**Finding the biaxial strain in the (100) plane at which ZrTi2Pb3O9 (Pmm2) reaches a given density**

Which biaxial strain in the (100) plane gives ZrTi2Pb3O9 (Pmm2) a density of 8.118 g/cm³, within 0.020 g/cm³? Runs with PBEsol in VASP settle the question. Calculations are available only at the following settings: -2, -1, 0, +1 and +2 %.

The search begins at 0 %, with a result of 7.926 g/cm³.

The value so far is too low. Since stretching a crystal usually lowers its density, the next run uses -2 %, which gives 8.127 g/cm³. The target of 8.118 g/cm³ is thus met within the tolerance, and the search stops here.